The aim here is to find the share of Ga replaced by In at which AlGa3O6 (Cm) has a volume per atom of 11.74 Å³, to within 0.10 Å³. The runs were done with SevenNet-0 in SevenNet. Bear in mind that we can only look at 0, 33.3, 66.7 and 100 %, since those are the settings for which runs can be done here.

The first run, at 33.3 %, gives 11.47 Å³. The result lies below the target. To learn which way to move, a second run was made at 100 %, and it gives 12.93 Å³. With the target bracketed by 33.3 % and 100 %, the next setting is 66.7 %, between them. The result is 11.73 Å³. That meets the target within the tolerance, which ends the search after three runs. An interpolation between the runs puts the point where the value equals 11.74 Å³ at about 67.0 %.